Calculations with r2SCAN in the unnamed plane-wave code, done one candidate at a time, were used to find which of 12 crystals of space group P-4m2 has an effective hole mass of 0.490 mₑ, within 0.030 mₑ. Earlier calculations give the following minimum direct gaps for the candidates:

\begin{tabular}{lr}
\hline
candidate & minimum direct gap (eV) \\
\hline
Al3GaIn2P6 & 2.0 \\
GaBP2 & 1.0 \\
Al3AsP2 & 1.8 \\
Ga3CuAs2Se2 & 0.3 \\
Ga3CuP2Se2 & 0.8 \\
LuTaO4 & 3.2 \\
Ga3CuP2Te2 & 0.6 \\
ZrTiCo2P2 & 1.6 \\
Al3CuAs2Se2 & 1.4 \\
HfTiS4 & 0.6 \\
LiAl3As2Se2 & 2.3 \\
Ga3CuP2S2 & 1.1 \\
\hline
\end{tabular}

Previous results for crystals of space group P-4m2 say that a larger minimum direct gap mostly means a larger effective hole mass, at least within this group. The search relies on that.

First candidate: Al3AsP2, with an effective hole mass of 0.358 mₑ. Too low, so next a crystal with a larger minimum direct gap: LiAl3As2Se2 (2.3 eV), which gives 0.470 mₑ. That is close enough to 0.490 mₑ to be within the tolerance, so this crystal is the one sought.